Adjusting pressure to reach a target band gap in Al2SbP (P-4m2)

For Al2SbP (P-4m2), the pressure is sought at which the band gap equals 0.591 eV to within 0.005 eV. The calculations employ PBE+D3 and were run in CP2K 2026.2. Only the settings 0, 1, 2 and 4 GPa are open to calculation in the present work.

The initial run was made at 0 GPa and produced 0.620 eV. The first run used the setting at one end of the range, and its value came out too high. That leaves only the settings on one side, so 1 GPa is tried next. It gives 0.611 eV. A linear estimate from the last two results places the target at about 3.2 GPa. The run was made at 4 GPa, the closest setting available, and yielded 0.517 eV. On a straight-line estimate through the last two results, the target lies at about 1.6 GPa. The next run was therefore made at 2 GPa, the nearest possible setting, and gave 0.594 eV. The tolerance is met, and the search is accordingly closed.